Screening sheets that contain tungsten by ionisation energy

Aim: among 10 sheets that contain tungsten, find one with an ionisation energy of 5.6 eV, within 0.1 eV. Candidates are calculated one by one with optB88-vdW in CP2K. Earlier calculations give the mean nearest-neighbour distance of each candidate, as listed below.

| candidate | form | mean nearest-neighbour distance (Å) |
|---|---|---|
| WMoBr4O4 | 2 layers | 2.0629 |
| WMoO4 | single layer | 2.0290 |
| WMoTe4 | single layer | 2.7856 |
| WMoSe4 | single layer | 2.5731 |
| WTe2 | 3 layers | 2.7670 |
| W3Se4S2 | single layer | 2.4817 |
| WSe2 | 5 layers | 2.5618 |
| WMoS4 | single layer | 2.4181 |
| W2Se3S | 2 layers | 2.4937 |
| WS2 | turned 180°, S over W | 2.4269 |

Earlier results for sheets that contain tungsten show that those with a larger mean nearest-neighbour distance mostly have a lower ionisation energy. This guides the choice here, though the rule is drawn from sheets that contain tungsten only. The first candidate is WMoTe4, with an ionisation energy of 4.9 eV. Since the value is too low, WMoSe4 is chosen for its smaller mean nearest-neighbour distance of 2.5731 Å. Its result is 5.3 eV. On a linear estimate the target needs a mean nearest-neighbour distance of about 2.4137 Å. Among the remaining candidates, WMoS4 is closest at 2.4181 Å. Its result is 6.1 eV. A straight line through the two latest results meets the target at a mean nearest-neighbour distance of about 2.5150 Å. W2Se3S (2.4937 Å) is the nearest still untried, and it gives 5.0 eV. Joining the last two points with a straight line gives a mean nearest-neighbour distance near 2.4525 Å. WS2, with 2.4269 Å, is nearest among the rest and gives 5.5 eV. The crystal matches the target of 5.6 eV, so no further crystals need checking.